### Finding the strain along [100] under uniaxial stress that gave Si5Ge5SnC (Pm) a set mean nearest-neighbour distance

Task: find the strain along [100] under uniaxial stress at which the mean nearest-neighbour distance of Si5Ge5SnC (Pm) reached 2.2541 Å, within 0.0007 Å. Calculations were run with PBEsol in the unnamed plane-wave code. Settings available for the runs: -2, -1, 0, +1 and +2 %. Nothing in between could be run.

A first calculation at 0 % gave 2.2585 Å. The value so far was too high. Since stretching a crystal usually moves its atoms apart, the next run used -2 %, on the side this pointed to, and gave 2.2506 Å. From a straight line through the last two points, the target lay at about -1.1 %. At -1 %, the nearest available setting, the result was 2.2544 Å. That met the target within the tolerance. The search was closed after three runs.